# Search among crystals of space group Pm-3m that contain nitrogen for a target density

To find which of 14 crystals of space group Pm-3m that contain nitrogen reaches a density of 7.76 g/cm³ within 0.20 g/cm³, the density is calculated for one candidate after another with MACE-MPA-0 in MACE. Each candidate's mean atomic mass is available in advance, as listed here.

| candidate | mean atomic mass (u) |
|---|---|
| TiIn3N4 | 56.0 |
| Ti3VN4 | 31.3 |
| Zr3TiN4 | 47.2 |
| Gd3InN | 120.1 |
| Sc3AlN | 35.2 |
| ZrIn3N4 | 61.5 |
| Nb4CN3 | 53.2 |
| Sc3AlN4 | 27.2 |
| Sc3GaN4 | 32.6 |
| Sc3InN4 | 38.2 |
| Zr3HfN4 | 63.5 |
| Nb3VN4 | 48.2 |
| HfIn3N4 | 72.4 |
| Cu3RhN | 61.5 |

In earlier results for crystals of space group Pm-3m that contain nitrogen, the density is mostly higher when the mean atomic mass is higher. This is used to choose the next candidate.

The first candidate is Ti3VN4, with a calculated density of 5.62 g/cm³. Since the value is below the target, a candidate with a higher mean atomic mass follows: ZrIn3N4, at 61.5 u. Result: 7.77 g/cm³. The target value 7.76 g/cm³ is met by this crystal, and the search stops.